Target: a density of 6.889 g/cm³ within 0.300 g/cm³. Candidates: 10 crystals of space group Pm that contain nitrogen. Calculations: PBEsol, the unnamed code, one at a time.

Candidates and their known mean atomic mass:

| candidate | mean atomic mass (u) |
|---|---|
| Al2Ga4SbP2N3 | 46.55 |
| HfSi4GeN8 | 33.97 |
| V3Al3N8 | 24.70 |
| ScIn3N4 | 55.68 |
| Ta5Nb3C2N2 | 102.96 |
| Ga3AlN4 | 36.52 |
| Zr3Si3N8 | 33.57 |
| Ta2AlCN2 | 71.48 |
| ZrSi2Ge3N8 | 34.10 |
| Al4Ga2In2As5N3 | 55.85 |

Trend for crystals of space group Pm that contain nitrogen from earlier results: higher mean atomic mass, mostly higher density. The candidates are chosen accordingly.

1. The first candidate is V3Al3N8. Its density: 3.495 g/cm³.
2. Too low, so a crystal with a higher mean atomic mass is next: Al2Ga4SbP2N3, with mean atomic mass 46.55 u. It gives 4.718 g/cm³.
3. The result falls short of the target. Next: Al4Ga2In2As5N3, whose mean atomic mass is higher (55.85 u). Result: 5.007 g/cm³.
4. Since the last result is too low, the next candidate has a higher mean atomic mass: Ta2AlCN2, at 71.48 u, giving 10.742 g/cm³.

The search stops here with no crystal found for the target of 6.889 g/cm³. By the rule of the search and the results so far, the mean atomic mass must lie between 55.85 u and 71.48 u, but every untried candidate lies outside this range. The closest result was that of Al4Ga2In2As5N3, 5.007 g/cm³. Total: four runs.